### Screening films that contain lutetium for a target minimum direct gap

Which of 10 films that contain lutetium has a minimum direct gap of 2.53 eV, within 0.06 eV? We calculated the minimum direct gap with r2SCAN in the unnamed plane-wave code, one candidate at a time.

For each candidate, the mean nearest-neighbour distance is already available from earlier calculations and is given in the table below.

| candidate | crystal structure | film | mean nearest-neighbour distance (Å) |
|---|---|---|---|
| Lu2Si3N4O3(100) | P-42_1m | 3.8 Å | 1.76 |
| LuVO4(110) | I4_1/amd | 5.0 Å | 1.79 |
| Lu2YN3(010) | Immm | 7.2 Å | 2.32 |
| LuTaO4(010) | Pc | 10.1 Å | 1.97 |
| Lu2Se3(010) | Immm | 8.3 Å | 2.73 |
| NaLuSeS(110) | I4_1md | 11.9 Å | 2.66 |
| La3LuO6(010) | Cm | 7.7 Å | 2.24 |
| LuGaO3(001) | C2/m | 6.0 Å | 1.88 |
| Lu4S5O(100) | C2 | 19.6 Å | 2.42 |
| Ba3Lu2O6(101) | I4/mmm | 12.6 Å | 2.25 |

Among films that contain lutetium, a larger mean nearest-neighbour distance has mostly been found together with a smaller minimum direct gap in earlier results, and the selection of candidates was guided accordingly.

We began with Lu2YN3(010), for which the minimum direct gap is 0.56 eV. To raise the result, we selected a crystal with a smaller mean nearest-neighbour distance: Lu2Si3N4O3(100), at 1.76 Å. Its calculation yields 3.00 eV. Linear estimation from the two most recent results points to a mean nearest-neighbour distance of about 1.87 Å. Among the remaining crystals, LuGaO3(001), with 1.88 Å, is closest and gave 2.55 eV. This agrees with the target of 2.53 eV within the tolerance, so this crystal is the one sought, identified after three runs.